# Selection of point defects in crystals that contain hafnium by change in volume per atom

Among 9 point defects in crystals that contain hafnium, one is sought whose change in volume per atom equals 0.9 % to within 0.1 %. Candidates are calculated in turn with PBE+D3(BJ), using GPAW 26.7.0.

The distance to the site's neighbours of each candidate, known from earlier calculations, is listed in the table below.

```
candidate   crystal structure                                                               defect  mean distance to neighbours (Å)
HfTiS4                  P-3m1                                           Bi-doped, cell of 24 atoms                           2.9611
HfSnS4                   P2/m  La-doped, +1.5% biaxial strain in the (100) plane, cell of 24 atoms                           2.8220
Hf4Te3Se5                  Cm                                                                20% P                           2.5663
HfTaTe2Se2                 Pm                                            S-doped, cell of 24 atoms                           2.5069
HfPt2Te5Se               P3m1                                           Bi-doped, cell of 36 atoms                           2.7761
HfTiSe2S2                  Pm                                           Bi-doped, cell of 24 atoms                           3.0164
ZrHfTeSeS2                 Pm                                           Cl-doped, cell of 24 atoms                           2.6764
Hf5Se4S6                 P3m1                                           Bi-doped, cell of 45 atoms                           2.7285
ZrHfSe2S2               P-3m1                                           Te-doped, cell of 24 atoms                           2.8713
```

Within point defects in crystals that contain hafnium, earlier calculations show that a larger change in volume per atom mostly accompanies a larger distance to the site's neighbours. Candidates are chosen with this in mind.

1. The first calculation concerns Te-doped ZrHfSe2S2, and the result is 2.7 %.
2. The value lies above the target. The search therefore turns to Bi-doped Hf5Se4S6, whose distance to the site's neighbours of 2.7285 Å is smaller, and obtains 1.0 %.

For Bi-doped Hf5Se4S6 the result, 1.0 %, is within the required tolerance. The search is complete after two runs.